To find which of 16 crystals that contain zinc came to a transverse speed of sound of 4.09 km/s, within 0.09 km/s, candidates were calculated singly in the unnamed plane-wave code with PBEsol.

For all candidates, the mean atomic mass was known beforehand:

| candidate | mean atomic mass (u) |
|---|---|
| ZnAlNO (Pca2_1) | 30.59 |
| ZnCd3Te2Se2 (Cmm2) | 101.97 |
| ZnSnO3 (R3c) | 46.42 |
| ZnCdHgTe3 (Imm2) | 126.86 |
| ZnHgSeS (R3m) | 94.25 |
| ZnAg2SnS4 (I-42m) | 66.01 |
| Zn5CdTe3Se3 (P3m1) | 88.25 |
| Zn3In3As2PTe3 (Cm) | 92.02 |
| ZnInAsTe (R3m) | 95.68 |
| Mg4ZnO5 (Immm) | 24.26 |
| Mg2ZnCd2S5 (Imm2) | 49.91 |
| Lu4Zn2CuIr (R-3m) | 135.80 |
| MgZnCd2Se4 (I-4) | 78.80 |
| Zn5Hg2Te6S (R3m) | 108.98 |
| Zn2SiO4 (Pbam) | 31.83 |
| ZnCu2GeSe4 (I-4) | 72.62 |

Among crystals that contain zinc, a higher mean atomic mass had mostly gone with a lower transverse speed of sound in earlier results. The choice was guided by this.

1. The calculation for Zn5CdTe3Se3, the starting candidate, gave 1.91 km/s.
2. Too low. The search moved to a lower mean atomic mass and chose Mg4ZnO5, at 24.26 u, which gave 5.09 km/s.
3. From the last two results, a straight line gave a mean atomic mass of about 44.38 u for the target. ZnSnO3, at 46.42 u, was the nearest remaining crystal and gave 3.34 km/s.
4. A linear estimate from the last two results placed the target near a mean atomic mass of 36.92 u. The closest candidate left was Zn2SiO4, with 31.83 u, which gave 3.51 km/s.
5. The value lay below the target, so ZnAlNO, with a lower mean atomic mass (30.59 u), followed. It gave 4.05 km/s.

This crystal matched the target of 4.09 km/s, and the search was ended after five runs.